A search over strain along [110] under uniaxial stress for a target uniaxial stress in SiO2 (rutile)

For SiO2 (rutile), we look for the strain along [110] under uniaxial stress that gives a uniaxial stress of -5.24 GPa, accepting a deviation of 1.00 GPa. The runs are done with UPET 0.3.1 at the PET-OMAD-S level. Keep in mind that calculations are possible at -2, -1, +1 and +2 % and at no other settings.

The first run, at +2 %, gives 9.94 GPa.

Known from physics: more stretching needs more tensile stress. With the current value too high, the search moves to +1 % and obtains 5.18 GPa.

From a linear estimate through the two most recent runs, the target should lie at about -1.2 %. The next run is at -1 %, the nearest available setting, and gives -5.74 GPa.

Since this value is within the tolerance, we stop here, after three runs.